The task is to find the biaxial strain in the (0001) plane that brings the volume per atom of Sc2Ge2Te5 (P-3m1) to 29.40 Å³, within 0.09 Å³. Calculations with rev-vdW-DF2 in VASP answer it. We restrict the search to -2.4, -1.2, 0, +1.2 and +2.4 %, since the setup allows runs at these settings only.

We begin with a run at 0 %, which gives 28.54 Å³. The result so far is too low. Since stretching a crystal usually gives it more volume, the search moves to +2.4 %, which gives 29.40 Å³. This is within the tolerance, so the search ends.